# Setting the density of MgZnO2 (P3m1) through the choice of biaxial strain in the (0001) plane

For MgZnO2 (P3m1), the biaxial strain in the (0001) plane giving a density of 4.128 g/cm³ within 0.007 g/cm³ is located with PBE calculations in VASP 6.6.1. Runs exist for -0.8, 0, +0.8 and +1.6 % and for no other setting.

At 0 %, the first run yields 4.113 g/cm³.

The current value is too low, and stretching a crystal usually lowers its density. Accordingly, -0.8 % is tried next and yields 4.146 g/cm³.

The target of 4.128 g/cm³ falls between the results for -0.8 % and 0 %, two adjacent settings, and no available setting reaches it within tolerance. The closest run is 0 %, giving 4.113 g/cm³. Straight-line interpolation puts the target at roughly -0.36 %.